We want the mean nearest-neighbour distance of Ge3Se4O2 (P1) to come to 2.0476 Å, within 0.0005 Å, by changing the biaxial strain in the (010) plane. Calculations with PET-OMAD-S in UPET 0.3.1 show when it does. The choice is limited to -2.4, -1.2, 0, +1.2 and +2.4 %, the only settings at which runs can be made.

The first run, at 0 %, gives 2.0505 Å. The current value is too high. Since stretching a crystal usually moves its atoms apart, we choose -1.2 %, and the result is 2.0476 Å. The result is within the tolerance, so no more runs are needed. The search took two runs.